Target: an elastic constant C44 of 52.87 GPa, within 2.00 GPa. Candidates: 14 crystals of space group R3m that contain oxygen. Method: SevenNet-l3i5+D3(BJ) in SevenNet, one candidate per run. Earlier calculations provide these formation energies for the candidates:

| candidate | formation energy (eV/atom) |
|---|---|
| MgZn3CdO5 | -1.580 |
| MgCd4O5 | -1.309 |
| ScInO3 | -2.550 |
| BaSrSO | -2.414 |
| MgScGaO4 | -2.764 |
| CSO | -0.526 |
| AlInCdO4 | -1.938 |
| LiCd5O3F5 | -1.767 |
| AlInO3 | -2.342 |
| Zn3AlGaO6 | -1.904 |
| AlAsO3 | -2.074 |
| ZnAlTlO4 | -1.729 |
| ScInCdO4 | -2.113 |
| ScZn3GaO6 | -1.940 |

In earlier results for crystals of space group R3m that contain oxygen, those with a higher formation energy mostly have a lower elastic constant C44. The choice of candidate follows this trend. The search starts with Zn3AlGaO6, which gives 43.49 GPa. Below the target. Next is ScInCdO4, whose formation energy is lower at -2.113 eV/atom, giving 26.18 GPa. Contrary to the rule, the result for ScInCdO4 is further from the target. Other factors besides the formation energy play a part, and the search proceeds. A lower formation energy should raise the result, so MgScGaO4 (-2.764 eV/atom) follows and gives 69.57 GPa. Linear estimate: a formation energy of about -2.513 eV/atom. Nearest remaining candidate: ScInO3, at -2.550 eV/atom, giving 52.82 GPa. The search ends here. This crystal meets the target of 52.87 GPa.